### Which of the crystals of space group P-1 reaches a target effective hole mass

The question is which of 13 crystals of space group P-1 has an effective hole mass of 2.03 mₑ, within 0.09 mₑ. To answer it, the effective hole mass is calculated with PBEsol in VASP 6.6.1, one candidate after the other. Earlier calculations give the minimum direct gap for every candidate, as shown in the table.

\begin{tabular}{lr}
\hline
candidate & minimum direct gap (eV) \\
\hline
TiSi2GeO8 & 1.70 \\
CaC2 & 2.34 \\
Zr2HfTiO8 & 2.49 \\
Zr7P4O8 & 0.77 \\
ZrSi2GeO8 & 2.53 \\
Ca2MgP2H4O10 & 5.65 \\
Ca2MgAs2H4O10 & 4.01 \\
HfSi2GeO8 & 2.72 \\
La4LuSc3O12 & 3.79 \\
HfTiSn2O8 & 2.03 \\
PdPtAs4 & 0.63 \\
CsSb2Se4 & 1.19 \\
V2GaBiO8 & 1.72 \\
\hline
\end{tabular}

Among crystals of space group P-1, a larger minimum direct gap mostly goes with a larger effective hole mass, according to earlier results. The search uses this to choose the next candidate.

1. The search begins with Zr2HfTiO8. Its effective hole mass is 2.18 mₑ.
2. Too high. A smaller minimum direct gap should help, so CaC2 (2.34 eV) comes next and yields 2.06 mₑ.

This crystal meets the target within the tolerance, which ends the search after two runs.